Among 12 crystals of space group P4/mmm, which has a mean nearest-neighbour distance of 3.18 Å, within 0.05 Å? To find out, we calculated the mean nearest-neighbour distance of one candidate at a time with PBEsol in VASP. We list below the mean atomic mass of all candidates, which is known beforehand.

```
candidate	mean atomic mass (u)
NaAgCl2	50
AlPb	117
Sr6GeSnO2	75
SrMn3O4	40
NaLaHf2O6	61
MnCo7	58
Sc2CuAg	65
SrNb2O6	41
BaZr2PbS6	72
HgPbTeSe	154
Mn2FeNi	56
SrHfBi2Sb4	146
```

Among crystals of space group P4/mmm, a higher mean atomic mass mostly goes with a larger mean nearest-neighbour distance, according to earlier results. This guides which candidate to try next.

Starting with NaAgCl2, we obtain a mean nearest-neighbour distance of 2.74 Å.

This is too low, so the next candidate should have a higher mean atomic mass. We chose Sr6GeSnO2, with a mean atomic mass of 75 u, which gives 2.73 Å.

With Sr6GeSnO2, the result went the wrong way, which means the mean atomic mass is not all that counts. We nevertheless continue the search. Since the result is too low, we moved to a higher mean atomic mass and calculated AlPb (117 u), obtaining 3.19 Å.

This crystal therefore meets the requirement, and no further candidates need to be calculated.